## Matching a desired minimum direct gap within a set of crystals that contain sulfur

The question here is which of 10 crystals that contain sulfur has a minimum direct gap of 0.44 eV, to within 0.08 eV. I calculated the minimum direct gap of the candidates one after another with WC, using ABINIT. For the geometries, I used structures relaxed beforehand with a different method, r2SCAN. For all candidates the mean atomic mass is available beforehand. I list it in the following table.

```
candidate           mean atomic mass (u)
TlS (I4/mcm)                       118.2
Zn3Be2TeS4 (R3m)                    47.0
BaSO4 (Cmcm)                        38.9
Pb5TeSe2S2 (I-4m2)                 138.6
BeCdSeS (Pmm2)                      58.1
CsLi3S2 (P-3m1)                     36.3
ScCuSeS (Pmm2)                      54.9
MgCdSeS (Pmm2)                      61.9
CsCu3S2 (P-3m1)                     64.6
Li3SbS3 (R-3)                       34.1
```

Earlier results for crystals that contain sulfur show that those with a higher mean atomic mass mostly have a smaller minimum direct gap. I used this trend to guide the choice of candidates.

I began with CsLi3S2 and found a minimum direct gap of 2.82 eV.

That is too high. Moving to a higher mean atomic mass, I calculated CsCu3S2, whose mean atomic mass is 64.6 u, and found 1.67 eV.

Since the result is above the target, the next candidate was TlS, with a higher mean atomic mass of 118.2 u. This gave 0.85 eV.

The value exceeds the target. I therefore chose a candidate with a higher mean atomic mass, namely Pb5TeSe2S2 (138.6 u), and obtained 0.41 eV.

This matches the target of 0.44 eV within the tolerance, so the search ended here after four runs.